Al5Ga3As8 (P3m1): biaxial strain in the (11-20) plane required for a target volume per atom

Calculations with r2SCAN in VASP serve to find the biaxial strain in the (11-20) plane at which the volume per atom of Al5Ga3As8 (P3m1) equals 23.3 Å³ within 0.1 Å³. Calculations are available only at -2.4, -1.2, 0, +1.2 and +2.4 %.

Starting at 0 %, the result is 22.8 Å³. The result is too low, and because stretching a crystal usually gives it more volume, the search moves to +2.4 %, where the value is 23.6 Å³. Drawn through the last two runs, a straight line meets the target at about +1.5 %. The next run is at +1.2 %, the nearest setting, and gives 23.2 Å³. This falls within the tolerance, which concludes the search.